Which of 14 crystals of space group Immm has a volume per atom of 26.382 Å³, within 0.700 Å³? We calculate the volume per atom with MACE-MPA-0 in MACE, one candidate at a time. The table below gives the mean atomic mass of each candidate, which we know beforehand.

```
candidate  mean atomic mass (u)
Y3Sb2P                    90.20
Zr2NbN3                   52.90
Ba2PdO3                   71.51
Nb2CoSi2                  60.18
Lu2Al3N5                  50.09
SiGeSn2O8                 38.84
TaNbCoRu5                104.77
ZrHfGe2S8                 55.95
Au2Pd3                   142.64
MgZn2O3                   33.84
AgAuBi2                  180.70
GaIn2Te3                 113.69
Li9SbAs2                  27.84
TiNb2N3                   45.95
```

Among crystals of space group Immm, earlier results show that the volume per atom is mostly larger when the mean atomic mass is higher. This guides our choice of candidate.

To begin, we take TiNb2N3, which gives 10.482 Å³.

To bring the value up toward the target, we try Au2Pd3, with a higher mean atomic mass of 142.64 u. The result is 16.514 Å³.

Since the value falls short, we look for a higher mean atomic mass. AgAuBi2 has 180.70 u, and its result is 26.390 Å³.

After three runs, we have our answer: AgAuBi2, with 26.390 Å³, meets the target of 26.382 Å³.